### Finding the pressure that gives Sr2TiSnO6 (P4/mmm) the wanted lattice parameter c

Goal: find the pressure at which Sr2TiSnO6 (P4/mmm) has a lattice parameter c of 3.9725 Å, give or take 0.0030 Å. Method: r2SCAN in VASP 6.6.1. For this check, the available settings are 0, 2, 4 and 8 GPa, so the answer has to come from one of those.

Starting at 0 GPa gives 4.0027 Å. Pressure usually shortens the lattice parameters. Given that the value is too high, 4 GPa is the sensible next setting, and it gives 3.9733 Å. That is within the tolerance, so the search stops here.